Using PW91 in GPAW 26.7.0, we calculate the effective electron mass of 12 crystals that contain arsenic one after the other until one of them comes within 0.010 mₑ of 0.109 mₑ.

From earlier calculations, the band gap of each candidate is already known. The values are listed below.

| candidate | structure | band gap (eV) |
|---|---|---|
| Al2Ga4As5P | Cm | 0.73 |
| Mg3AsP | Cmme | 0.55 |
| Al4As3P | Amm2 | 1.35 |
| Ga4As3P | P3m1 | 0.37 |
| Ga4As3P | Pc | 0.40 |
| Li2AsPSe4 | P1 | 0.61 |
| Al2SbAs | Pmn2_1 | 0.97 |
| Al3SbAs2 | I-4m2 | 1.11 |
| Mg6AsP3 | R-3m | 0.59 |
| Mg3As2 | Pn-3m | 0.55 |
| Al2AsP | R3m | 1.43 |
| ScGaAsP | P3m1 | 0.88 |

To choose among the candidates, we relied on a trend seen in earlier results for crystals that contain arsenic: a larger band gap mostly comes with a larger effective electron mass.

First we calculate ScGaAsP and obtain 0.087 mₑ. To bring the value up, we take Al3SbAs2, which has a larger band gap (1.11 eV). This gives 0.110 mₑ. This is the crystal we were looking for, so the search ends here.